### Finding the biaxial strain in the (0001) plane at which Na2WSnO6 (R-3) reaches a target minimum direct gap

At which biaxial strain in the (0001) plane does the minimum direct gap of Na2WSnO6 (R-3) reach 3.111 eV, within 0.010 eV? This question is answered by calculations with PBEsol in GPAW. Runs are available at -1.5, -0.75, 0, +0.75 and +1.5 % and at no other settings.

We begin at 0 % and obtain 3.057 eV. Too low so far. To find out which way the value moves, we try -1.5 % and obtain 3.172 eV.

A linear estimate from the last two runs places the target near -0.70 %. We therefore run at -0.75 %, the closest setting available, and obtain 3.117 eV. The result falls within the tolerance, and the search stops after three runs.